This search looked for a crystal among 12 crystals that contain arsenic with a transverse speed of sound of 3.026 km/s, within 0.050 km/s. The transverse speed of sound was computed one candidate at a time, with PBEsol in VASP.

The following table gives the mean nearest-neighbour distance of the candidates, which had been calculated earlier.

| candidate | structure | mean nearest-neighbour distance (Å) |
|---|---|---|
| Al2GaInSb2As2 | Pm | 2.5348 |
| MgSnAs2 | I-42d | 2.6160 |
| B4AsP3 | P-43m | 1.9769 |
| Al2InAsP2 | I-4m2 | 2.4222 |
| YAsO3 | R3m | 1.8887 |
| LaRu2As2 | I4/mmm | 2.5910 |
| Al2BSbAs2 | I-4m2 | 2.3601 |
| Ga5As3P2 | Imm2 | 2.3850 |
| Al6As5P | Cm | 2.4224 |
| Ga3InAsP3 | P3m1 | 2.3941 |
| In4As3P | Pmm2 | 2.5951 |
| Ga4SbAs2P | P3m1 | 2.4420 |

Earlier results for crystals that contain arsenic showed that those with a larger mean nearest-neighbour distance mostly had a lower transverse speed of sound, and this was used to guide the choice of candidates. The first calculation was for B4AsP3, and the result was 6.487 km/s. Since the result was above the target, I moved to a larger mean nearest-neighbour distance and took In4As3P (2.5951 Å). This gave 2.239 km/s. The last two results, joined by a straight line, pointed to a mean nearest-neighbour distance of about 2.4806 Å. The next candidate was therefore Ga4SbAs2P, with 2.4420 Å, and it gave 2.705 km/s. A linear estimate from the last two results placed the target at a mean nearest-neighbour distance of about 2.3365 Å. The nearest candidate left was Al2BSbAs2 (2.3601 Å), which gave 3.028 km/s. This crystal was therefore the one sought, found after four runs.